Goal: a transverse speed of sound of 3.858 km/s, within 0.080 km/s, among 14 crystals that contain niobium. One candidate per run, calculated with PET-OMat-S in UPET. The following volumes per atom come from earlier calculations on the candidates.

```
candidate     structure  volume per atom (Å³)
Nb3AlRhMo3         Pmm2                  16.4
TiNbC              P3m1                  13.8
NbAlCo2          P4/mmm                  12.9
NbAl3Ni2         P4/mmm                  13.6
Hf2NbVO8           Cmm2                  12.2
TiNbS4           P2_1/c                  19.7
HfTi2Nb2C2N3       Imm2                  10.9
TaNb3VN5             Cm                  10.6
Nb2Cu3Ag           R-3m                  15.0
NbWMoC3            Amm2                  10.9
Li2NbBiO6           R-3                  11.7
Nb3Co2NiRu6        Pmm2                  14.0
Ta2NbC3            Cmmm                  11.3
TaNbSb2              Cm                  21.6
```

In earlier results on crystals that contain niobium, volumes per atom and transverse speeds of sound mostly move in opposite directions, a larger volume per atom going with a lower transverse speed of sound. The search relies on this.

1. Nb3AlRhMo3 comes first and gives 3.201 km/s.
2. This is too low, so the next candidate has a smaller volume per atom: NbAl3Ni2, with 13.6 Å³. It gives 3.710 km/s.
3. Linear estimate: volume per atom of about 12.8 Å³. Nearest remaining candidate: NbAlCo2 (12.9 Å³), giving 3.308 km/s.
4. For NbAlCo2, the result moved the wrong way despite its volume per atom, so the rule of thumb is not exact. The search goes on. To raise the result, HfTi2Nb2C2N3 is tried, with a smaller volume per atom of 10.9 Å³. It gives 4.312 km/s.
5. From a straight line through the last two runs, the target lies near a volume per atom of 11.8 Å³. Li2NbBiO6 (11.7 Å³) is nearest among the rest and gives 3.463 km/s.
6. The last two results give a linear estimate of about 11.3 Å³ for the volume per atom, so Ta2NbC3, at 11.3 Å³, is next. It gives 3.804 km/s.

The search stops here, since this crystal matches 3.858 km/s.